The aim of this part was to find the biaxial strain in the (11-20) plane at which the density of AlGa4Sb5 (R3m) reached 5.119 g/cm³, within 0.010 g/cm³. To answer this, calculations were run with PET-MAD-S 1.6 in UPET. Calculations could be done only for the settings -1.6, -0.8, 0, +0.8 and +1.6 %, and no values between or beyond these were available.

The first setting tried was 0 %, and the result was 5.232 g/cm³. At this point the value was too high. From physics, stretching a crystal usually lowers its density. Following this, +0.8 % was run next and gave 5.175 g/cm³. A linear estimate from the last two runs put the target at about +1.59 %. The closest setting available was +1.6 %, and the run there gave 5.116 g/cm³. This met the target of 5.119 g/cm³ within the tolerance, so the search was complete.